We ask at which thickness of a film with (110) faces the minimum direct gap of GaAlAs2 (I-42d) reaches 0.46 eV, within 0.04 eV. WC calculations in GPAW 26.7.0 answer this. All geometries had been optimized with HSE06 before this work. Calculations are available only at 6, 10, 14 and 18 Å.

The first run, at 10 Å, gives 1.21 eV. This exceeds the target. A single run gives no direction. At 18 Å, the result is 1.26 eV.

The last step went the wrong way. The next run, at 6 Å, lies on the other side. It gives 0.48 eV. The tolerance is met, and the search ends here.